**Which pressure gives YIn3 (Cu3Au type) the lattice parameter a we want**

The question here is at which pressure the lattice parameter a of YIn3 (Cu3Au type) reaches 4.4103 Å, within 0.0070 Å. We answer it with LDA calculations in SIESTA. Only a fixed set of settings is available for runs, namely 0, 2, 4, 6 and 8 GPa.

The first run, at 0 GPa, gives 4.5134 Å.

Running 2 GPa next gives 4.4742 Å. The choice of side comes from the fact that pressure usually shortens the lattice parameters, and the value before it was too high.

A straight line through the last two runs reaches the target at about 5.3 GPa. The nearest available setting is 6 GPa, which gives 4.4075 Å.

With that, the result is inside the tolerance and no further runs are needed.

The table below collects every run from this page, in the order they were made.

| pressure (GPa) | a (Å) |
|---|---|
| 0 | 4.5134 |
| 2 | 4.4742 |
| 6 | 4.4075 |